Using SevenNet-0+D3(BJ) in SevenNet 0.13.0, we calculate the transverse speed of sound of one candidate after another from 13 crystals of four elements until one comes within 0.10 km/s of 4.08 km/s. For each candidate, the volume per atom is already known from previous calculations. These values are collected below.

| candidate | structure | volume per atom (Å³) |
|---|---|---|
| ZrSiN2O | Cc | 15.653 |
| Al2GaInS6 | R3 | 18.278 |
| Cs2CdS2O6 | R-3m | 17.335 |
| AlGaSbN3 | Cc | 12.923 |
| Zn2GeSnO6 | C2/m | 11.557 |
| In2SiGeO7 | Imma | 10.264 |
| BaSrZr2O6 | Fm-3m | 14.865 |
| KScSn2O6 | Amm2 | 13.483 |
| Al2GaB3N6 | Cm | 8.214 |
| MgCdHg2Te4 | Pm | 34.566 |
| RbK2Nb3O9 | P3m1 | 13.523 |
| ScAlInN3 | P3m1 | 10.778 |
| Mg4ZnCdO6 | P2/m | 10.142 |

Within crystals of four elements, earlier calculations suggest that a larger volume per atom usually comes with a lower transverse speed of sound. That tendency guides which candidate is tried next. Starting with Al2GaB3N6, we obtain a transverse speed of sound of 5.27 km/s. The result is above the target. We therefore move to a larger volume per atom and take BaSrZr2O6 (14.865 Å³), which gives 4.01 km/s. The result fits the target, so this is the crystal in question. In all, two runs were made.